At which biaxial strain in the (010) plane does the density of Sn8Te3Se3S2 (Pmm2) come to 5.679 g/cm³, within 0.010 g/cm³? The search answers this with SevenNet-0 calculations in SevenNet 0.13.0. Calculations are available only at -2, -1, 0, +1 and +2 %.

Run 1 is at +2 % and gives 5.564 g/cm³. A result that is too low calls for a change of setting. The change is chosen because stretching a crystal usually lowers its density. +1 % is taken next. It yields 5.620 g/cm³. A linear estimate from the last two runs puts the target near -0.1 %. The closest setting that can be used is 0 %. The run there gives 5.678 g/cm³. The target of 5.679 g/cm³ is reached within the tolerance. The search ends after three runs.